## Finding the strain along [11-20] under uniaxial stress that gives YHSe (P-6m2) a set density

We want the strain along [11-20] under uniaxial stress at which the density of YHSe (P-6m2) reaches 5.778 g/cm³, within 0.004 g/cm³. PBEsol calculations in GPAW answer this. We restrict the search to the settings we can compute, which are 0, +0.8, +1.6 and +2.4 %.

The first run, at 0 %, gives 5.865 g/cm³. Our current result is too high. Because stretching a crystal usually lowers its density, we choose +1.6 % next. That run gives 5.809 g/cm³. We draw a straight line through the last two results. It hits the target near +2.49 %. We run at +2.4 %, the closest setting, and get 5.781 g/cm³. This meets the target of 5.778 g/cm³. The search ends.